Locating, among films that contain magnesium, a crystal of given surface energy

The question here is which of 9 films that contain magnesium has a surface energy of 0.231 J/m², to within 0.020 J/m². I calculated the surface energy of the candidates one after another with MACE-MPA-0, using MACE 0.3.16.

Earlier calculations provide the mean nearest-neighbour distance for each of the candidates. These values are collected in the table below.

```
candidate       crystal structure   film  mean nearest-neighbour distance (Å)
KMgSb(10-10)               P6_3mc  4.2 Å                                2.889
MgCuS2(100)                  C2/m  6.7 Å                                2.390
MgHgS2(010)                    Cm  6.2 Å                                2.456
MgZn5O6(100)                   C2  4.8 Å                                1.917
MgTa2O6(001)             P4_2/mnm  4.6 Å                                1.892
KMgAs(11-20)               P6_3mc  6.7 Å                                2.764
MgCd2O3(11-20)               P3m1  3.4 Å                                1.988
MgAu(110)               CsCl type  4.6 Å                                2.847
MgHf2IN3(110)              P4/mmm  4.5 Å                                2.245
```

I chose candidates using a trend seen in earlier results for films that contain magnesium: those with a larger mean nearest-neighbour distance mostly have a lower surface energy. The first candidate was MgCd2O3(11-20), for which I obtained a surface energy of 0.638 J/m². Since the result is above the target, the next candidate was MgHf2IN3(110), with a larger mean nearest-neighbour distance of 2.245 Å. This gave 0.581 J/m². The result lies above the target, which calls for a larger mean nearest-neighbour distance. I took MgCuS2(100), at 2.390 Å, and its calculation gave 0.236 J/m². With this result inside the tolerance, I identified this crystal as the one sought.